Choosing the strain along [110] under uniaxial stress that gives Hf2TiC2N (I4mm) a target mean nearest-neighbour distance

The mean nearest-neighbour distance of Hf2TiC2N (I4mm) is to be brought to 2.1927 Å, within 0.0020 Å, by choosing the strain along [110] under uniaxial stress. Calculations use MACE-MPA-0 in MACE. Only the settings -4.5, -3, -1.5 and 0 % are available for calculation.

The search starts at -1.5 %, which gives 2.2047 Å. The last result was too high. The relevant physical fact is that stretching a crystal usually moves its atoms apart. Accordingly, -4.5 % was chosen next. This run gave 2.1641 Å.

A linear estimate from the last two runs places the target near -2.4 %. The run at -3 %, the nearest available setting, gives 2.1926 Å. The deviation from 2.1927 Å is within the tolerance. In total, the search took three runs.